### Selecting films with (11-20) faces that contain oxygen by their ionisation energy

The aim was to find which of 10 films with (11-20) faces that contain oxygen has an ionisation energy of 7.234 eV, within 0.100 eV. Candidates were calculated one after another using r2SCAN in the unnamed plane-wave code.

The band gap of each candidate is known from earlier calculations and is listed below.

| candidate | crystal structure | film | band gap (eV) |
|---|---|---|---|
| CoAgO2(11-20) | P6_3/mmc | 7.1 Å | 0.27 |
| MgZn3O4(11-20) | R3m | 6.4 Å | 2.10 |
| Mg2ZnCdO4(11-20) | P3m1 | 5.0 Å | 2.24 |
| TiO2(11-20) | P6_222 | 9.5 Å | 3.40 |
| Al2O3(11-20) | R-3 | 4.8 Å | 4.18 |
| InCuO2(11-20) | R-3m | 9.9 Å | 0.48 |
| Mg2ZnO3(11-20) | P-3m1 | 9.0 Å | 1.99 |
| La2MgHfO6(11-20) | R-3 | 8.6 Å | 4.13 |
| WO3(11-20) | P6/mmm | 8.7 Å | 1.03 |
| InGaZnO4(11-20) | R3m | 8.2 Å | 1.89 |

The search is guided by a trend seen in earlier results for films with (11-20) faces that contain oxygen. In these, a larger band gap is mostly accompanied by a higher ionisation energy.

The first candidate was La2MgHfO6(11-20), with an ionisation energy of 5.967 eV.

With the result below the target, we turned to Al2O3(11-20), whose band gap of 4.18 eV is larger. It yielded 7.230 eV.

It is therefore the crystal that was looked for. The search required two runs.